Goal: a volume per atom of 11.490 Å³ (within 0.020 Å³) for NbSi2C3 (P3m1), reached by changing the pressure. Calculations were done with PBEsol in Quantum ESPRESSO. The possible settings were 0, 3, 6 and 9 GPa, and runs were restricted to these.

At 3 GPa, the first calculation gave 11.320 Å³. Because pressure lowers the volume per atom and the last result was too low, the next setting followed directly: 0 GPa. Its run gave 11.480 Å³. With that, the target was met and the search was closed.